We look for a density of states near the Fermi level of 0.288 states/eV per atom, within 0.030 states/eV per atom, among 12 crystals that contain lithium. Each candidate gets its own LDA calculation in FLEUR MaX-R8.1. The geometries used here were relaxed with r2SCAN first. The following table gives the mean atomic mass, known in advance, for all candidates:

```
candidate,structure,mean atomic mass (u)
LiZn2Pt,Heusler,83.20
LiCu5,P6/mmm,54.11
LiInGe,half-Heusler,64.80
Li2AgBi,F-43m,82.68
LiScAuSn,F-43m,91.89
LiGa2Ir,Heusler,84.65
Li4PbP2,R-3m,42.42
LiInAuSn,F-43m,109.36
LiY2Pt,Heusler,94.96
LiZnAuSn,F-43m,97.00
LiYbRhSb,F-43m,101.17
LiLu2Pt,Heusler,137.99
```

Earlier results for crystals that contain lithium show that a higher mean atomic mass mostly goes with a higher density of states near the Fermi level. This guides the choice among these candidates. First comes Li2AgBi. The calculated density of states near the Fermi level is 0.075 states/eV per atom. Since the result is too low, the next choice is LiGa2Ir, with a higher mean atomic mass of 84.65 u. The calculation gives 0.402 states/eV per atom. This is too high. The next candidate should have a lower mean atomic mass. LiZn2Pt, at 83.20 u, gives 0.305 states/eV per atom. Its result meets the target of 0.288 states/eV per atom. This crystal is the answer.